This section asks which biaxial strain in the (111) plane gives HgSe (zinc blende) a strain normal to the plane of 2.353 %, within 0.200 %. Each run is a PBEsol+D3(BJ)-ATM calculation in the unnamed code. We can run calculations at -2.4, -1.2, +1.2 and +2.4 %, and at no other settings.

The search begins at −1.2 %, with a result of 1.236 %.

So far the value is too low. Since a crystal that is stretched in a plane usually gets thinner across it, the next run moves to the side that this points to, with −2.4 %, and gives 2.478 %.

With the result inside the tolerance around the target of 2.353 %, the search is complete.

If we interpolate between the runs, the point where the result equals 2.353 % lies near −2.28 %.